### Finding the share of S replaced by O that gives BaS (rock salt) the mean nearest-neighbour distance we want

To find the share of S replaced by O at which the mean nearest-neighbour distance of BaS (rock salt) comes to 2.735 Å (within 0.020 Å), I did a series of PBEsol calculations with VASP. The setup allows runs at 0, 25, 50, 75 and 100 %, but not at any other setting.

At 0 %, the first result was 3.166 Å. After the first result came back too high at an end of the range, the search could only go one way. 50 % was next in line and returned 2.997 Å. The step was in the right direction but too short, so the next run was at 75 %, giving 2.885 Å. Moving further in the same direction, to 100 %, gave 2.745 Å. With that, the target of 2.735 Å is met within the tolerance, and the search is done.